### Finding the biaxial strain in the (0001) plane that gives HfSnSe2S2 (P3m1) a chosen in-plane stress

The task was to set the biaxial strain in the (0001) plane so that HfSnSe2S2 (P3m1) had an in-plane stress of 3.8 GPa, within 0.4 GPa. Calculations with PET-OMat-S+D3(BJ) in UPET answered it. Runs were possible only at -3, -1.5, +1.5 and +3 %.

The first run was at +1.5 %. It gave 2.1 GPa. The current value was too low. The next step followed from the fact that more stretching needs more tensile stress. We chose +3 %. It gave 3.9 GPa. This was within the tolerance. The search stopped.